# Finding the isotropic strain that gives Ag2O (Pn-3m) a target volume per atom

We look for the isotropic strain at which Ag2O (Pn-3m) has a volume per atom of 18.2 Å³, within 0.1 Å³, and run PBE calculations in the unnamed code to find it. The data set contains runs at -1.8, -1.2, -0.6 and 0 % only.

Starting at 0 %, the calculation gives 18.6 Å³.

The current value is too high, and a stretched lattice has more volume per atom. The search therefore continues with -1.2 %, where it finds 17.9 Å³.

A linear estimate from the last two runs puts the target near -0.69 %. We run at -0.6 %, the closest setting available, and obtain 18.2 Å³.

That matches the target of 18.2 Å³ within the tolerance, and the search ends after three runs.